We look for the biaxial strain in the (001) plane that brings the density of Nb4VC2N3 (Cm) to 8.14 g/cm³ within 0.02 g/cm³, using PBEsol in VASP. Only -3, -2, -1 and 0 % are available as settings for the runs.

At 0 %, the first calculation yields 7.83 g/cm³. The current result is too low. We use the fact that stretching a crystal usually lowers its density and choose -1 % as the next setting. This run gives 7.93 g/cm³.

The last two runs, joined by a straight line, reach the target near -3.1 %. The run at -3 %, the nearest setting, returns 8.14 g/cm³. That is close enough to the target 8.14 g/cm³, and the search ends. It takes three runs in total.

The table lists every run described above, in the order in which we make them.

```
strain (%)	density (g/cm³)
0	7.83
-1	7.93
-3	8.14
```